### Finding a wanted work function among films that contain cadmium

My question here is which of 12 films that contain cadmium reaches a work function of 4.29 eV, with a tolerance of 0.05 eV. I answered it by calculating candidates one after another with PBE in VASP.

I begin with the mean nearest-neighbour distance of the candidates, known from earlier calculations and given in the table below.

```
candidate,crystal structure,film,mean nearest-neighbour distance (Å)
Cd3Sn3Sb4As2(11-20),–,"7 Å, As at the surface",2.73
SrCdSi3(100),I4mm,4.6 Å,2.66
CdHg(11-20),R-3m,3.5 Å,3.07
Ti2Cd(110),I4/mmm,10.1 Å,2.81
Cd2SeS(11-20),R-3m,6.0 Å,2.74
Mg3Zn5Cd2(100),–,"8 Å, Cd at the surface",2.77
Nb2Zn3Cd3(111),–,"9 Å, Cd at the surface",2.68
MgCd2O3(10-10),P-3m1,11.2 Å,2.16
Cd2AgAuSb2(11-20),R3m,9.4 Å,2.84
Mg4CdPb(110),–,"10 Å, Cd at the surface",2.94
Al2Cd(100),I4/mmm,7.6 Å,2.84
Sc3Cd(0001),P6_3/mmc,10.4 Å,3.13
```

Earlier results for films that contain cadmium show that those with a larger mean nearest-neighbour distance mostly have a smaller work function. I use this to guide the choice of the next candidate. The first candidate is CdHg(11-20), with a work function of 3.83 eV. Since the value falls short of the target, the next candidate should have a smaller mean nearest-neighbour distance. I chose Cd2AgAuSb2(11-20) (2.84 Å) and obtained 4.31 eV. I stop here, since this crystal meets the target of 4.29 eV.